# Finding the uniaxial strain along z that gives BP (zinc blende) a chosen shortest interatomic distance

The aim is to find the uniaxial strain along z giving BP (zinc blende) a shortest interatomic distance of 1.978 Å, accurate to 0.001 Å. Each run is an r2SCAN calculation in the unnamed plane-wave code. The set of possible runs is fixed: 0, +0.5, +1, +1.5, +2, +2.5 and +3 %.

At 0 %, the first value obtained is 1.964 Å. As stretching a crystal usually moves its atoms apart, and the result so far is too low, +0.5 % is tried next. It yields 1.968 Å.

The result moved towards the target without reaching it, so +1.5 %, further along, is next. It yields 1.974 Å. Drawing a straight line through the last two results puts the target at roughly +2.17 %. We therefore run at +2 %, the closest setting available, and get 1.978 Å. The result lies within the tolerance, which ends the search after four runs.